Screening crystals of three elements for a target volume per atom

Of 10 crystals of three elements, the aim was to identify one with a volume per atom of 25.42 Å³, to within 0.50 Å³. The volume per atom was obtained with PBEsol in VASP, candidate by candidate.

Each candidate's mean atomic mass was available in advance and is shown in the table below.

```
candidate  structure  mean atomic mass (u)
CuAu2Sn3          Cm                 135.6
HfMoO5            Pm                  50.6
MgZn3O4        P-4m2                  35.6
Ta3VB4            Cm                  79.6
TiAlAg          I4mm                  60.9
Ga3ClO4       P4/mmm                  38.6
Zr6P5C          C2/m                  59.5
Cd3SnO4         P3m1                  65.0
Pb2Se3S         Fmm2                 113.9
ZnSnTe2        P-3m1                 109.8
```

In selecting candidates, I relied on the trend found earlier for crystals of three elements: those with a higher mean atomic mass mostly showed a larger volume per atom.

The search began with Cd3SnO4, which gave 16.54 Å³.

Since the result was too low, the next candidate was chosen with a higher mean atomic mass. This was Pb2Se3S (113.9 u), which gave 25.38 Å³.

This crystal therefore matched the target of 25.42 Å³, and the search was complete after two runs.